At what thickness of a film with (100) faces does Sr5TeSe4 (I4/m) reach a band gap of 2.658 eV, to within 0.010 eV? Calculations with HSE12s+SOC in the unnamed plane-wave code answer this. The geometries used here come from an earlier relaxation with HSE06. The set of possible runs is fixed: 5, 9.9, 14.9 and 19.9 Å.

At 5 Å, the first value obtained is 3.004 eV. The first run used the setting at one end of the range, and its value came out too high. That leaves only the settings on one side, so 14.9 Å is tried next. It gives 2.697 eV. That was a move in the right direction, though not far enough, so we go on to 19.9 Å, which gives 2.664 eV. That is close enough to the target of 2.658 eV, and the search stops after three runs.